For KLiTa2O6 (R32), I look for the pressure at which the density comes to 7.10 g/cm³, within 0.01 g/cm³, using PET-MAD-S 1.6+D3(BJ) in UPET. Keep in mind that the setup allows 0, 1.5, 3 and 4.5 GPa and nothing else.

Starting at 0 GPa, I get a value of 7.02 g/cm³. So far the value comes out too low. I choose 3 GPa next because pressure raises the density, and it gives 7.17 g/cm³.

The linear estimate from the last two runs puts the target at about 1.6 GPa. At 1.5 GPa, the closest setting I can use, the value is 7.10 g/cm³. That is within the tolerance, and the search stops here.